Which of 16 crystals that contain aluminium has a minimum direct gap of 4.046 eV, within 0.090 eV? The minimum direct gap is calculated for one candidate at a time with HSE06 in VASP 6.6.1. The structures used here had first been relaxed with PBE. The table below gives the known mean atomic mass of every candidate.

| candidate | structure | mean atomic mass (u) |
|---|---|---|
| AlIn4P5 | I-4 | 64.1 |
| ScAlGa2N4 | Pm | 33.4 |
| Al2InN3 | P-3m1 | 35.1 |
| Al2SiGeO7 | Cm | 24.2 |
| Al2Ga2SbAs3 | R3m | 67.5 |
| AlInO3 | R-3c | 38.0 |
| Al3SbAs2 | Imm2 | 58.8 |
| ScAlInN3 | P3m1 | 38.1 |
| AlInCdO4 | R3m | 45.5 |
| Al5As3P2 | R3m | 42.2 |
| ScAlBN3 | P3m1 | 20.8 |
| ScAlAg2O4 | P-3m1 | 44.0 |
| AlIn2AsP2 | Imm2 | 65.6 |
| AlP | zinc blende | 29.0 |
| Al6As5P | P31m | 47.3 |
| ScAlIn2O6 | R3 | 39.8 |

The choice of candidate follows a pattern seen earlier for crystals that contain aluminium. Where the mean atomic mass is higher, the minimum direct gap is mostly smaller.

The calculation for AlInCdO4, the first candidate, gives 2.505 eV. This is too low, so a crystal with a lower mean atomic mass is next: AlP, with 29.0 u. It gives 3.997 eV. The search stops here, since this crystal meets the requirement. It took two runs.